# A crystal with the wanted band gap, picked from crystals that contain zinc

We want a crystal with a band gap of 3.0 eV, within 0.1 eV, from a list of 9 crystals that contain zinc. Method: r2SCAN, program: unnamed code, one candidate per run. The structures used here were relaxed with PBEsol first.

The candidates with their known mean atomic mass:

```
candidate   structure  mean atomic mass (u)
CaZn5CdNi5       P3m1                 64.40
ZnS               R3m                 48.72
ZnTe         wurtzite                 96.49
Zn2NiCu          Pmmm                 63.25
Ti2ZnPd        P4/mmm                 66.88
Mg2Zn3S5          R3m                 40.51
MgZnSe2         P-4m2                 61.91
ZnS            P6_3mc                 48.72
SrZnTeO          Cmcm                 74.15
```

Among crystals that contain zinc, a higher mean atomic mass mostly goes with a smaller band gap in earlier results. We use that to guide the choice.

The first run is ZnTe, giving 2.0 eV. That falls short. Trying a lower mean atomic mass with SrZnTeO (74.15 u) gives 0.9 eV. The result for SrZnTeO goes against the guide, so there is more at play than mean atomic mass. We keep going. Because the result is too low, ZnS (R3m) is calculated next, as its mean atomic mass of 48.72 u is lower. It gives 2.8 eV. Below target. Next is Mg2Zn3S5, with a lower mean atomic mass (40.51 u). Result: 3.0 eV. This is the crystal we were looking for, found after four runs.